Which of the 8 crystals of space group R-3m reaches an effective hole mass of 0.335 mₑ, within 0.030 mₑ? We answer this by calculating candidates one at a time with LDA+U in VASP 6.6.1. The crystal structures were relaxed beforehand with r2SCAN, a different method from the one used for these values.

For each candidate, the band gap is known from previous calculations, as listed below.

| candidate | band gap (eV) |
|---|---|
| MgZnO2 | 2.755 |
| TaCuN2 | 0.665 |
| LiTaN2 | 1.232 |
| HfSiO4 | 1.568 |
| HfSnO4 | 2.348 |
| HfTiO4 | 2.153 |
| TaAgN2 | 0.691 |
| ZrHfO4 | 3.338 |

For crystals of space group R-3m, previous results suggest that the band gap and the effective hole mass tend to rise together: a larger band gap mostly means a larger effective hole mass. The search makes use of this.

A first run for HfSiO4 yields 0.931 mₑ. The result is above the target, which points to a crystal with a smaller band gap. Next is TaCuN2 (0.665 eV), giving 0.304 mₑ. Drawing a straight line through the last two results, we expect the target at a band gap of roughly 0.710 eV. TaAgN2, with 0.691 eV, is the nearest remaining candidate and gives 0.317 mₑ. The result lies close enough to 0.335 mₑ, which makes this crystal the one we wanted. The search ended after three runs.